A search was made for the share of S replaced by Se that brought the ionisation energy of SnS2 (single layer) to 6.77 eV, within 0.04 eV, using calculations with PBEsol in Quantum ESPRESSO 7.5. Runs were possible only at the following settings: 0, 50, 75 and 100 %.

The first run, at 50 %, gave 6.13 eV. The value was below the target. To establish the direction of change, a second run was made at 0 %, and it gave 6.75 eV. As this was within the tolerance, the search stopped at that point.